There are 12 crystals that contain magnesium to choose from. The aim is a minimum direct gap of 2.950 eV, within 0.200 eV. Candidates are calculated one after the other with mBJ in VASP. All structures had already been relaxed with PBE. This is a different method from the one used for the values.

The mean atomic mass of all candidates is already available. It is listed below.

| candidate | mean atomic mass (u) |
|---|---|
| Mg2SiCO6 (R32) | 18 |
| MgO2 (R-3m) | 19 |
| Mg2Zn3SeS4 (R3m) | 45 |
| MgTa2O6 (P4_2/mnm) | 54 |
| MgCd3S4 (P3m1) | 61 |
| MgSiN2 (R3m) | 20 |
| Mg2HgO3 (Immm) | 50 |
| Mg3N2O8 (P2_1/c) | 18 |
| MgSn2PbO6 (R3) | 56 |
| MgTiO3 (Pnma) | 24 |
| Mg4CdSe5 (I-4m2) | 60 |
| MgZn2CdO4 (Pm) | 41 |

For crystals that contain magnesium, earlier results link mean atomic mass and minimum direct gap. When the mean atomic mass is higher, the minimum direct gap is mostly smaller. This guides the search.

1. The first candidate is Mg2SiCO6. Its minimum direct gap comes out at 6.726 eV.
2. The value lies above the target. So the next candidate should have a higher mean atomic mass. We take MgSn2PbO6, whose mean atomic mass is 56 u. The result is 3.265 eV.
3. Drawing a straight line through the two latest results gives a mean atomic mass of about 59 u. The nearest candidate left is Mg4CdSe5, with a mean atomic mass of 60 u. Its result is 3.182 eV.
4. The value is too high. We therefore choose a crystal with a higher mean atomic mass. That crystal is MgCd3S4, with 61 u. It gives 2.874 eV.

This value is close enough to 2.950 eV. The search is complete after four runs.